# Finding a target mean nearest-neighbour distance within crystals of space group R-3c that contain oxygen

Task: among 12 crystals of space group R-3c that contain oxygen, find one with a mean nearest-neighbour distance of 1.42 Å, within 0.03 Å. The mean nearest-neighbour distance is calculated one candidate at a time with r2SCAN in the unnamed plane-wave code.

For all candidates, the mean atomic mass is available beforehand:

```
candidate  mean atomic mass (u)
LiOsO3                       49
MgCO3                        17
GaInO3                       47
YAlO3                        33
In2O3                        56
Cs6Br3ClO                    99
YGaO3                        41
LiBiO3                       53
LuScO3                       54
NiCO3                        24
Ga2O3                        37
Al2O3                        20
```

Earlier results for crystals of space group R-3c that contain oxygen show that a higher mean atomic mass mostly goes with a larger mean nearest-neighbour distance. This guides the choice.

1. Starting with YAlO3 gives 1.96 Å.
2. The last result is above the target, so the search moves to a lower mean atomic mass. MgCO3, with 17 u, gives 1.45 Å.

This is the crystal that was looked for.